Here I looked for the biaxial strain in the (0001) plane that gives Al2Ga4PN5 (P3m1) a volume per atom of 12.65 Å³, allowing a deviation of 0.03 Å³. All runs used PET-OMAD-S in UPET 0.3.1. One thing to be aware of is that the setting cannot be varied freely. Runs are possible at -1.2, 0, +1.2 and +2.4 % and at no other values.

A first run at 0 % gives 12.23 Å³. The current result is too low, and stretching a crystal usually gives it more volume. Putting those two together, the next setting to try was +1.2 %. It gave 12.44 Å³.

From the last two runs, a linear estimate gives about +2.4 %. Taking the nearest available setting, +2.4 %, the result is 12.65 Å³. That is close enough to 12.65 Å³, so no further runs were needed.